This memo reports a search among 16 crystals that contain selenium for one with a maximum atomic spin moment of 2.9 μB, to within 0.1 μB. Candidates are calculated one after another with PBEsol using VASP 6.6.1. Below are the candidates with their mean nearest-neighbour distance, obtained in earlier calculations.

```
candidate,structure,mean nearest-neighbour distance (Å)
MnHgSe2,P3m1,2.54
Cr3Ag2TeSe5S,P31m,2.42
TaVSe2O2,Cmmm,2.17
VAgSeO,Pmm2,2.11
MnHgSeS,P3m1,2.45
Mn3Se2S,C2/m,2.55
CrSe,zinc blende,2.48
Eu4Te2SeS,P4/mmm,3.03
Li2CrSe2,P-4m2,2.52
SrMnSeO6,P312,1.90
V3P2Se3,P-62m,2.43
FeSe,R-3m,2.51
MnSe,zinc blende,2.52
HfTi3Se8,Cmmm,2.64
NaFeSe2,P4_12_12,2.46
Mn2TeSe,R-3m,2.68
```

Guided by earlier results for crystals that contain selenium, where a larger mean nearest-neighbour distance mostly came with a larger maximum atomic spin moment, the search picks candidates accordingly.

MnSe was calculated first and gives 4.3 μB.

Next, Cr3Ag2TeSe5S, picked for its smaller mean nearest-neighbour distance of 2.42 Å because the last value was too high. It returns 0.6 μB.

Linear estimate from the last two results: a mean nearest-neighbour distance of about 2.48 Å. The closest candidate left is CrSe, at 2.48 Å, which yields 3.7 μB.

The value is above target. A smaller mean nearest-neighbour distance should help, so V3P2Se3 (mean nearest-neighbour distance 2.43 Å) was run next and gives 0.7 μB.

With the result too low, the search moves to NaFeSe2, whose mean nearest-neighbour distance is 2.46 Å, a larger value. It yields 2.9 μB.

This is the crystal the search was looking for, so it ends here.